We want the biaxial strain in the (001) plane at which InB3N4 (P-43m) has a density of 5.179 g/cm³, within 0.007 g/cm³. To find it, runs are made with r2SCAN in VASP 6.6.1. Only the settings -0.75, 0, +0.75 and +1.5 % are available for calculation.

We begin at 0 %, which gives 5.228 g/cm³. So far the result is too high. Given that stretching a crystal usually lowers its density, the setting on the side indicated is +1.5 %, and it yields 5.137 g/cm³. Drawing a straight line through the last two results, we expect the target at about +0.81 %. The nearest setting we can use is +0.75 %. It gives 5.182 g/cm³. The value lies inside the tolerance, so the search finishes with three runs.